**Searching crystals that contain sulfur for a target formation energy**

The task is to find, among 13 crystals that contain sulfur, one with a formation energy of −0.34 eV/atom, to within 0.03 eV/atom. Each candidate is calculated separately with AM05 in Quantum ESPRESSO 7.5. The following table collects the volume per atom of the candidates from earlier calculations.

| candidate | volume per atom (Å³) |
|---|---|
| MgZnS2 (P3m1) | 20.974 |
| HfSnS4 (Cmmm) | 22.678 |
| CdPbSeS (P4/mmm) | 24.253 |
| CaS (rock salt) | 22.603 |
| HgPbSeS (P4/mmm) | 24.467 |
| Cd2Hg2SeS3 (P3m1) | 26.270 |
| BaAg2S2 (P-3m1) | 23.023 |
| ZnPbSeS (P4/mmm) | 22.469 |
| TaMoCS (P3m1) | 12.505 |
| BaCu2S2 (I4/mmm) | 18.373 |
| ZnBeS2 (P3m1) | 16.748 |
| MgHgS2 (P3m1) | 24.226 |
| Zn2Hg2SeS3 (P3m1) | 23.202 |

To choose among the candidates, we use what earlier results for crystals that contain sulfur show: a larger volume per atom mostly comes with a higher formation energy.

The first candidate is CaS, with a formation energy of −2.11 eV/atom. Since the result lies below the target, we turn to a crystal with a larger volume per atom. This is Cd2Hg2SeS3, at 26.270 Å³, and it gives −0.35 eV/atom. With this result the search is complete, and this is the crystal that was looked for.